# Tuning the energy above the undeformed crystal of AlN (wurtzite) by varying the isotropic strain

I wanted to know at which isotropic strain the energy above the undeformed crystal of AlN (wurtzite) would come to 49 meV/atom, within 2 meV/atom. This was worked out with PBEsol calculations in the unnamed code. The only settings at which runs could be carried out were +0.6, +1.2, +1.8, +2.4 and +3 %.

At +0.6 %, the first calculation gave 2 meV/atom. At this point the value was too low. From physics, the energy rises as the crystal is deformed further. Following this, +1.8 % was run next and gave 18 meV/atom.

Moving in the same direction, the next run was made at +2.4 %, further on than before. It gave 32 meV/atom. The direction was right but the step was too small. A run further on, at +3 %, gave 49 meV/atom. The result was within the tolerance, and the search ended here after four runs.